**Selection from crystals of space group C222 by band gap**

Among 9 crystals of space group C222, a band gap of 2.304 eV (tolerance 0.200 eV) is sought. Each candidate is calculated in turn with HSE06 using VASP 6.6.1. All calculations start from structures previously relaxed with r2SCAN.

Known values of mean atomic mass for the candidates:

```json
[
  {"candidate": "Si2GeO6", "mean atomic mass (u)": 25},
  {"candidate": "Sc4GeSnTe8", "mean atomic mass (u)": 99},
  {"candidate": "Zr2HfSiO8", "mean atomic mass (u)": 43},
  {"candidate": "Zr2HfSnO8", "mean atomic mass (u)": 51},
  {"candidate": "W2MoSi6", "mean atomic mass (u)": 70},
  {"candidate": "AlGa2In2P5", "mean atomic mass (u)": 55},
  {"candidate": "Sc4Cu2AsPSe4", "mean atomic mass (u)": 61},
  {"candidate": "In3As2P", "mean atomic mass (u)": 88},
  {"candidate": "Zr2HfGeO8", "mean atomic mass (u)": 47}
]
```

Among crystals of space group C222, a higher mean atomic mass mostly goes with a smaller band gap, according to earlier results. The search uses this.

1. The search starts with Zr2HfSiO8, which gives 5.024 eV.
2. The result exceeds the target. Next is a crystal with a higher mean atomic mass, Sc4Cu2AsPSe4 (61 u), which gives 1.450 eV.
3. A linear estimate from the last two results gives a mean atomic mass of about 57 u. The closest remaining candidate is AlGa2In2P5 (55 u), which yields 2.171 eV.

This is the crystal sought, and the search ends.